**Finding a crystal of chosen effective hole mass among crystals of space group C2/m**

One candidate at a time, the effective hole mass of 9 crystals of space group C2/m is calculated with optB88-vdW in VASP 6.6.1 until one comes to 1.5 mₑ within 0.1 mₑ. All structures were relaxed with PBEsol before these calculations. The table sets out the band gap of every candidate, as known from earlier calculations.

```
candidate  band gap (eV)
Hf3SiO8             2.79
SiGe3O8             2.20
Ti3SiO8             1.49
Sc3Al2N5            0.54
Lu2Sn2O7            2.61
LiCrS2              0.84
Al2O3               4.70
SrCa3O4             3.55
SiSn3O8             1.46
```

Among crystals of space group C2/m, a larger band gap has mostly gone with a larger effective hole mass in earlier results. The choice follows this.

The search starts with Lu2Sn2O7, which gives 2.1 mₑ.

The last result is too high, so a crystal with a smaller band gap comes next: Ti3SiO8, at 1.49 eV. It gives 2.2 mₑ.

Against the rule of thumb, Ti3SiO8 lands further from the target. The band gap alone does not decide the outcome, and the search goes on. As the value is above the target, Sc3Al2N5 is chosen next for its smaller band gap of 0.54 eV. It yields 0.4 mₑ.

Drawing a straight line through the last two points gives a band gap of roughly 1.12 eV. Nearest among the rest is LiCrS2 (0.84 eV), yielding 1.6 mₑ.

The search ends with this crystal, which meets the target after four runs.